### Finding a crystal with a chosen defect formation energy among lithium vacancies

Among 11 lithium vacancies, which one reaches a defect formation energy of 1.35 eV, within 0.10 eV? We calculate the defect formation energy with PBEsol in GPAW 26.7.0, candidate by candidate. Previous calculations already give one property for each candidate. That property is the outward shift of the neighbours. The table shows it.

| candidate | crystal structure | defect | mean outward shift of neighbours (Å) |
|---|---|---|---|
| LiSrH3 | cubic perovskite | Li vacancy, cell of 39 atoms | 0.045 |
| LiPd | WC type | Li vacancy, cell of 35 atoms | -0.047 |
| LiBr | wurtzite | Li vacancy, cell of 35 atoms | -0.022 |
| Li2MgSi | P-43m | Li vacancy (site 2 of 3), cell of 31 atoms | -0.384 |
| Li | R-3m | Li vacancy (site 1 of 2), cell of 47 atoms | -0.034 |
| Li6SbAs | R-3m | Li vacancy (next to 1 As, 4 Li and 3 Sb), cell of 31 atoms | -0.349 |
| Li3Bi | P6_3/mmc | Li vacancy (9-fold site), cell of 23 atoms | -0.078 |
| Li3GaIn | R3m | Li vacancy (next to 3 Ga, 4 In and 7 Li), cell of 34 atoms | -0.104 |
| BaLiH3 | cubic perovskite | Li vacancy, cell of 39 atoms | 0.114 |
| Li15Si4 | I-43d | Li vacancy (13-fold site), cell of 37 atoms | -0.050 |
| LiGa2Ir | I4/mmm | Li vacancy, +1.5% biaxial strain in the (001) plane, cell of 31 atoms | -0.047 |

For lithium vacancies, outward shift of the neighbours and defect formation energy tend to rise together. A larger outward shift of the neighbours mostly means a higher defect formation energy. This trend steers the search.

We start with the Li vacancy in BaLiH3. The result is 3.19 eV.

The result is too high. The Li vacancy in Li3Bi has a smaller outward shift of the neighbours, namely -0.078 Å. It comes out at 1.40 eV.

That crystal meets the target of 1.35 eV. The search ends after two runs.